### Screening films with (11-20) faces that contain sulfur for a target ionisation energy

Which of 8 films with (11-20) faces that contain sulfur has an ionisation energy of 5.72 eV, to within 0.06 eV? I answer it with PBE in PySCF, one candidate after another. Before these calculations, PBEsol serves to relax the crystal structures.

The band gap of each candidate is known from earlier calculations and appears in the table below.

| candidate | crystal structure | film | band gap (eV) |
|---|---|---|---|
| Pb2TeS(11-20) | P3m1 | 8.6 Å | 0.60 |
| CdS(11-20) | wurtzite | 8.3 Å | 1.97 |
| Cd2SeS(11-20) | – | 8 Å, Se at the surface | 1.94 |
| CdHgTeS(11-20) | – | 8 Å, Te at the surface | 1.59 |
| CdHgSeS(11-20) | – | 8 Å, Se at the surface | 1.45 |
| Sn2TeS(11-20) | R-3m | 8.5 Å | 0.66 |
| TlBiS2(11-20) | R-3m | 8.2 Å | 1.44 |
| SnPbTeS(11-20) | R3m | 8.6 Å | 0.82 |

Earlier results for films with (11-20) faces that contain sulfur show that those with a larger band gap mostly have a higher ionisation energy, and I use that to guide the choice.

1. First comes CdHgTeS(11-20). Its ionisation energy is 5.31 eV.
2. Too low, so I move to a larger band gap. CdS(11-20) has 1.97 eV and comes out at 6.05 eV.
3. A linear estimate places the target at a band gap near 1.80 eV. Among the remaining crystals, Cd2SeS(11-20) with 1.94 eV is closest. It gives 5.88 eV.

The search stops here. Going by the results and the rule that guides the search, the crystal we want has a band gap from 1.59 eV to 1.94 eV. No remaining candidate falls there, and the nearest value I find is 5.88 eV, for Cd2SeS(11-20).